The aim is to find the share of Cd replaced by Mg at which CdSe (zinc blende) has a lattice parameter a of 5.954 Å, to within 0.009 Å. The runs use PET-MAD-S 1.6 in UPET. Only the settings 0, 25, 50, 75 and 100 % are available, so the search is limited to these values.

The search opens with a run at 75 %, which gives 5.994 Å. That is too high. One run does not show which way to go, so a second run follows at 25 %. It gives 6.083 Å. A straight line through the last two runs reaches the target at about 97 %. The nearest available setting is 100 %, which gives 5.955 Å. That is within the tolerance, and the search ends after three runs.